This entry seeks the biaxial strain in the (10-10) plane at which Ti (hcp) has a volume per atom of 16.87 Å³. A deviation of 0.05 Å³ is accepted. The runs use r2SCAN in VASP 6.6.1. Only the settings -2.4, -1.2, 0, +1.2 and +2.4 % are available for runs.

The first run, at 0 %, gives 17.30 Å³. The value so far is too high. It is known that stretching a crystal usually gives it more volume. The next setting is chosen on the side this points to. That setting is −2.4 %. It gives 16.87 Å³. This is close enough to the target. No further runs are needed.